Target: mean nearest-neighbour distance of AlBP2 (P3m1) equal to 2.098 Å ± 0.001 Å, varying the biaxial strain in the (0001) plane. Method: PBEsol, run in VASP 6.6.1. The set of permitted settings is restricted to -2, -1, 0, +1 and +2 %.

Run 1: at +2 %, result 2.108 Å. The setting 0 % is chosen next, since the value so far is too high and stretching a crystal usually moves its atoms apart. The calculation at 0 % gives 2.095 Å. The results at 0 % and +2 % lie on either side of the target. A run at +1 %, between them, gives 2.102 Å. Settings 0 % and +1 % are adjacent, and the target 2.098 Å falls between their results. Neither lies within the tolerance. Closest setting: 0 %, with 2.095 Å. Estimated setting for the target, by linear interpolation: about +0.4 %.